The task is to find the biaxial strain in the (001) plane at which LaPd2Si2 (I4/mmm) has a mean nearest-neighbour distance of 2.6170 Å, to within 0.0005 Å. Calculations with PBE, run in VASP, are used for this. Only the settings -0.75, 0, +0.75 and +1.5 % can be computed.

A first calculation at 0 % gives 2.6223 Å. Result so far: too high. Physical basis for the next step: stretching a crystal usually moves its atoms apart. Next setting: −0.75 %, giving 2.6169 Å. This meets the target of 2.6170 Å within the tolerance. The search is complete.